The aim is to find the pressure at which the lattice parameter a of Ga3AsN2 (R3) reaches 5.98 Å, within 0.01 Å. This is determined from PBEsol calculations in VASP. Only the following settings can be computed: 0, 1.5, 3 and 4.5 GPa.

The search begins at 1.5 GPa, which gives 5.96 Å.

The value so far is too low. Since pressure usually shortens the lattice parameters, the next setting is 0 GPa, which gives 5.99 Å.

This meets the target within the tolerance. The search ends after two runs.